We determine the thickness of a film with (11-20) faces at which Cd2PI (P3m1) has a minimum direct gap of 4.1 eV. The tolerance is 0.1 eV. Calculations use PBE0@PBE as implemented in GPAW. Structural relaxation preceded these calculations and used PBEsol. Calculations are available only at 4.3, 6.5, 8.7 and 10.9 Å.

The first run, at 6.5 Å, gives 3.0 eV. This is below the target. We probe a second setting, 4.3 Å, to find the trend. The result is 4.1 eV. This is within the tolerance, so no further run is needed.